For Ge3N4 (P6_3/m), we search for the biaxial strain in the (0001) plane that brings the band gap to 2.31 eV within 0.02 eV. Each run is a PBEsol calculation in GPAW 26.7.0. Keep in mind that calculations can be run only at -3.6, -2.4, -1.2 and 0 %, so the answer has to be one of these settings.

The search begins at 0 %, with a result of 1.98 eV.

Because the first run already sat at the end of the range and came out too low, every remaining setting lies on one side of it. We therefore continued with -1.2 % and obtained 2.18 eV.

A linear estimate from the last two runs puts the target near -2.0 %. We run at -2.4 %, the closest setting available, and get 2.30 eV.

With this result inside the tolerance, the search is complete. It took three runs in total.